### Target maximum zone-centre phonon frequency without LO shift for Al3AsP2 (P3m1): search over strain along [0001] under uniaxial stress

Calculations with SevenNet-0 in SevenNet 0.13.0 are used to determine the strain along [0001] under uniaxial stress at which the maximum zone-centre phonon frequency without LO shift of Al3AsP2 (P3m1) equals 411 cm⁻¹, within 1 cm⁻¹. Calculations are available only at the following settings: -1.5, -0.75, 0, +0.75 and +1.5 %.

At −1.5 %, the first run yields 416 cm⁻¹. The first run used the extreme setting at one end of the available range, and its value was already too high. Only settings on one side of it could therefore bring the value down, and the next run used −0.75 %, which gave 411 cm⁻¹. The deviation from the target is within the tolerance. The search therefore ends.